Here is how I searched 12 crystals that contain zirconium for a formation energy of -2.901 eV/atom, within 0.090 eV/atom. The runs used LDA in SIESTA, one candidate at a time. These are the mean nearest-neighbour distances from earlier calculations, one per candidate.

```
candidate      structure  mean nearest-neighbour distance (Å)
ZrZnCu2          Heusler                                 2.60
ZrTi2Pb3O9          Cmmm                                 2.08
Zr2HfVTe8           P3m1                                 2.82
ZrTiSe2S2           P3m1                                 2.51
ZrSnPb2O6         P4/mmm                                 2.20
ZrHfSn2O6         P4/mmm                                 2.20
ZrHfSn2O8            I-4                                 2.02
ZrReTeS3            P3m1                                 2.52
SrZrC2I2              Cm                                 2.26
ZrHfTeSe3             Pm                                 2.68
Mg2ZrHfO6             R3                                 2.02
ZrCoP       half-Heusler                                 2.43
```

Earlier results for crystals that contain zirconium show that those with a larger mean nearest-neighbour distance mostly have a higher formation energy. I used that to pick the next candidate.

The first run was for ZrCoP. It gave a formation energy of -1.122 eV/atom.

The result was above the target. So I went to a smaller mean nearest-neighbour distance and chose ZrHfSn2O8 (2.02 Å). That gave -2.924 eV/atom.

This one fits, so I stopped here.